Candidates: 13 crystals of three elements. Target transverse speed of sound 2.0 km/s ± 0.1 km/s. One calculation per candidate, SevenNet-l3i5, SevenNet 0.13.0.

From earlier calculations, mean nearest-neighbour distance is already available for each candidate:

| candidate | structure | mean nearest-neighbour distance (Å) |
|---|---|---|
| Eu2TeS | P4/mmm | 3.1349 |
| La4Se3N2 | Pnnm | 2.6226 |
| Al4InSb5 | Cm | 2.7117 |
| ZrWN2 | P-3m1 | 2.2562 |
| AgHF2 | R-3m | 1.4937 |
| TiTeO4 | Cmmm | 2.0214 |
| TiCoSi4 | Amm2 | 2.4053 |
| Ta3Al3C5 | P6_3/mmc | 2.0902 |
| CoNi2Pt | Pmmm | 2.5095 |
| Si7PbC8 | P3m1 | 1.9181 |
| Ti3CN2 | C2/m | 2.1307 |
| Cd5SeS4 | C2/m | 2.7149 |
| InCdAg2 | Pmm2 | 2.9663 |

Among crystals of three elements, those with a larger mean nearest-neighbour distance have mostly had a lower transverse speed of sound in earlier results, so the search uses mean nearest-neighbour distance as a guide.

1. The first candidate, Si7PbC8, gives 4.8 km/s.
2. Too high, so the search moves to a larger mean nearest-neighbour distance. InCdAg2, with 2.9663 Å, gives 0.9 km/s.
3. From the last two results, linearly, target at mean nearest-neighbour distance ≈ 2.6707 Å. Al4InSb5 comes closest with 2.7117 Å and gives 1.9 km/s.

That meets the target of 2.0 km/s, so this crystal is the one looked for. Stopped after three runs.